One candidate at a time, SevenNet-0 calculations in SevenNet give the shear modulus of 12 crystals that contain nickel, until one reaches 21.12 GPa within 2.00 GPa. The following table lists the formation energy for each candidate, taken from earlier calculations.

\begin{tabular}{lr}
\hline
candidate & formation energy (eV/atom) \\
\hline
Fe5Ni (Cmmm) & 0.006 \\
NiRuSi4 (R-3m) & -0.397 \\
Al4Ni2RhRu (R-3m) & -0.813 \\
Ni3Pd (Pmmm) & 0.069 \\
CoNi4Pt3Si8 (Cm) & -0.586 \\
NiCu2Rh2 (Immm) & 0.048 \\
CoNi2Pt (P2/m) & -0.036 \\
FeCoNi (P3m1) & 0.069 \\
Co3NiCu (R3m) & 0.052 \\
MgZrNi2Sb2 (R3m) & -0.592 \\
Ni2CuS4 (spinel) & -0.302 \\
MnFeNi (Cm) & 0.002 \\
\hline
\end{tabular}

Earlier results for crystals that contain nickel show that those with a higher formation energy mostly have a higher shear modulus. The search uses this to choose the next candidate. Calculation of NiCu2Rh2 comes first and gives 55.28 GPa. With the value too high, NiRuSi4 follows, with a lower formation energy of -0.397 eV/atom. It yields 3.42 GPa. Drawing a straight line through the last two results places the target near a formation energy of -0.245 eV/atom. Next is Ni2CuS4 (-0.302 eV/atom), which gives 30.70 GPa. The search ends without a match. Based on the results so far and the rule that guided the search, the wanted crystal should have a formation energy between -0.397 eV/atom and -0.302 eV/atom, but none of the untried candidates falls in this range. The closest result came from Ni2CuS4, with 30.70 GPa.